Search over share of Se replaced by S for a chosen electron affinity of HfSe2 (single layer)

For HfSe2 (single layer) we search for the share of Se replaced by S that gives an electron affinity of 4.900 eV within 0.006 eV. Each run is a revPBE calculation in Quantum ESPRESSO. Keep in mind that the geometries were taken from a PBEsol relaxation done beforehand. Runs are possible only at 0, 16.7, 66.7, 83.3 and 100 %.

A first calculation at 83.3 % yields 4.918 eV.
Too high, but one point says nothing about the direction. A second run at 100 % gives 4.959 eV.
Wrong direction. So we turn around and try 16.7 %, which gives 4.810 eV.
From the last two runs, a straight line predicts the target at roughly 67 %. The nearest setting on offer is 66.7 %. It yields 4.902 eV.
This is close enough to the target of 4.900 eV, and the search stops after four runs.